Which of 14 crystals that contain calcium has a Young's modulus of 122.12 GPa, within 4.00 GPa? The Young's modulus is calculated with PET-OMAD-S in UPET, one candidate at a time. Table: volume per atom of each candidate, from earlier calculations.

| candidate | volume per atom (Å³) |
|---|---|
| SrCa3 (Cu3Au type) | 43.1 |
| Sr3Ca3Zn2Au2 (Amm2) | 29.5 |
| SrCa7 (P-6m2) | 41.9 |
| CaSi2 (R-3m) | 21.9 |
| SrCa2BiN (P4/mmm) | 24.4 |
| Ca2Si (Pnma) | 26.5 |
| Ca2Hf2SiCl5 (Immm) | 22.2 |
| CaCd3O4 (Pm-3m) | 13.1 |
| CaMg3S4 (Pm-3m) | 18.8 |
| Ca2PBr (R-3m) | 26.1 |
| SrCaZnN2 (Cmcm) | 17.1 |
| BaCaSi4 (P2/m) | 22.8 |
| CaClF (P4/nmm) | 16.7 |
| CaAl2Ga2 (P-3m1) | 21.8 |

The volume per atom serves as a guide here, since earlier results for crystals that contain calcium show that a larger volume per atom mostly comes with a lower Young's modulus. Starting with CaSi2, the Young's modulus comes out at 107.53 GPa. Below the target. Next is CaMg3S4, whose volume per atom is smaller at 18.8 Å³, with a result of 120.48 GPa. CaMg3S4 meets the target with 120.48 GPa, after two runs.